### Biaxial strain in its plane and the electron affinity of HfBrN (single layer)

This search looked for the biaxial strain in its plane that brought the electron affinity of HfBrN (single layer) to 3.478 eV, within 0.030 eV, using PBE0@PBE calculations in GPAW. Relaxed structures were taken from prior PBEsol calculations. The calculations could be set up only at the following settings: 0, +1, +2 and +3 %.

The starting point was 0 %, where the value came out as 3.137 eV. Starting from an extreme setting gave a value that was too low. With every remaining setting on one side, +1 % was tried next, and the result was 3.308 eV.

A straight line through the last two runs reached the target at about +2.0 %. The nearest available setting was +2 %, which gave 3.484 eV. That value was close enough to 3.478 eV, and the search stopped there, having taken three runs.

The table below lists all runs described above, in the order in which they were made.

| strain (%) | electron affinity (eV) |
|---|---|
| 0 | 3.137 |
| 1 | 3.308 |
| 2 | 3.484 |